To find the biaxial strain in the (010) plane that gives Zr2Br5Cl3 (P1) a band gap of 5.02 eV within 0.01 eV, I ran PBE0@PBE calculations in GPAW. Before these calculations, the structures were relaxed with PBE+D3(BJ), a different method. The available settings for runs are -2.4, -1.2, 0, +1.2 and +2.4 %, and no others.

The first run, at +2.4 %, gives 5.07 eV. With the first run at the limit of the range giving a value that was too high, every remaining setting lies on one side of it. Next in line was +1.2 %, which gave 5.02 eV. That is close enough to 5.02 eV, so no further runs are needed.